Matching a prescribed maximum zone-centre phonon frequency without LO shift within crystals of space group P-4m2 that contain oxygen

Which of 10 crystals of space group P-4m2 that contain oxygen has a maximum zone-centre phonon frequency without LO shift of 679.85 cm⁻¹, to within 5.00 cm⁻¹? The maximum zone-centre phonon frequency without LO shift is obtained candidate by candidate from PBEsol calculations in the unnamed code.

The candidates and their previously known mean atomic mass are as follows.

\begin{tabular}{lr}
\hline
candidate & mean atomic mass (u) \\
\hline
HfTiO4 & 48 \\
Hf3GeO8 & 61 \\
In2O3 & 56 \\
Bi2SeCl2O & 97 \\
Hf3SnO8 & 65 \\
HfSnO4 & 60 \\
ScNbO4 & 34 \\
NbAlO4 & 31 \\
Si3SnO8 & 28 \\
ZrHfO4 & 56 \\
\hline
\end{tabular}

The choice of candidates rests on a trend seen in earlier results for crystals of space group P-4m2 that contain oxygen, where a higher mean atomic mass mostly comes with a lower maximum zone-centre phonon frequency without LO shift.

For the first candidate, Bi2SeCl2O, the calculation gives 248.57 cm⁻¹.

Since the result is too low, HfSnO4 is chosen next for its lower mean atomic mass (60 u). Its calculation yields 679.04 cm⁻¹.

The result matches the target of 679.85 cm⁻¹ within the tolerance, so this is the crystal that was looked for.